Here the task is to find, among 12 crystals of three elements, a crystal with an elastic constant C44 of 156 GPa, within 5 GPa. The elastic constant C44 is calculated in UPET with PET-OMat-S, candidate by candidate.

Earlier calculations give the mean nearest-neighbour distance of each candidate, as listed below.

```
candidate,structure,mean nearest-neighbour distance (Å)
TiMnP2,P-3m1,2.406
Si7Ge2C,R3m,2.244
TiCrN2,P-3m1,2.081
TiV2W,Heusler,2.683
WAsO4,I4_1/a,2.064
Al4NiCu3,R3,2.459
CsNiCl3,P6_3/mmc,2.664
HfGe2Sn,P-4m2,2.672
Ti2PN,R-3m,2.241
K3Cd2Cl7,I4/mmm,2.780
Co4WMo,P-6m2,2.450
Al3Co2Ag,P4/mmm,2.526
```

Previous results for crystals of three elements show mean nearest-neighbour distance and elastic constant C44 mostly moving in opposite directions, those with a larger mean nearest-neighbour distance having a lower elastic constant C44. This guides the selection.

The first candidate is Co4WMo, whose elastic constant C44 comes out as 93 GPa. To raise the value, a crystal with a smaller mean nearest-neighbour distance is needed. Ti2PN, with 2.241 Å, gives 133 GPa. By a linear estimate, a mean nearest-neighbour distance of about 2.121 Å should meet the target. Among the remaining crystals, TiCrN2 lies nearest with 2.081 Å. Its result is 155 GPa. This crystal meets the target, and the search ends after three runs.